The Young's modulus of crystals that contain iron: looking for a match

Using WC in SIESTA 5.4.2, we calculate the Young's modulus of 12 crystals that contain iron, one at a time, until we find one at 317.4 GPa within 7.0 GPa. Earlier calculations provide the formation energy of every candidate, as listed here.

| candidate | structure | formation energy (eV/atom) |
|---|---|---|
| FeSi | CsCl type | -0.56 |
| FeRh | CsCl type | -0.03 |
| AlFeBi2O6 | R3 | -1.83 |
| FeRuS4 | P2/m | -0.80 |
| FeAu3 | Cu3Au type | 0.22 |
| TaFe3 | Fm-3m | -0.11 |
| NbFeSb | half-Heusler | -0.32 |
| FeRuSe4 | P2/m | -0.38 |
| TaFeSb | half-Heusler | -0.26 |
| FeSi | P2_13 | -0.57 |
| Fe3Au | Cu3Au type | 0.17 |
| VFeSb | half-Heusler | -0.17 |

Earlier results show that, for crystals that contain iron, the Young's modulus is mostly lower where the formation energy is higher. This is the rule we use to pick candidates.

The first candidate is FeRuSe4, and its Young's modulus comes out at 222.7 GPa. The value lies below the target, so we turn to FeSi (P2_13), whose formation energy of -0.57 eV/atom is lower. It comes out at 338.9 GPa. A linear estimate from the last two results suggests a formation energy of roughly -0.53 eV/atom. FeSi (CsCl type), with -0.56 eV/atom, is the nearest candidate left, and its result is 318.2 GPa. This crystal matches the target of 317.4 GPa, so the search ends after three runs.